The aim is to find the biaxial strain in the (100) plane at which W2Se3S (C2/m) has a band gap of 0.764 eV, to within 0.006 eV. Each run uses PBE+D3(BJ) in GPAW. Calculations are available only at 0, +1, +2 and +3 %.

Run one is made at 0 % and gives 0.803 eV. A value too high at the extreme setting leaves settings on one side only. Of these, +2 % comes next. Its result is 0.761 eV. This meets the tolerance. The search is complete. For exactly 0.764 eV, interpolation between the runs suggests a setting of about +1.86 %.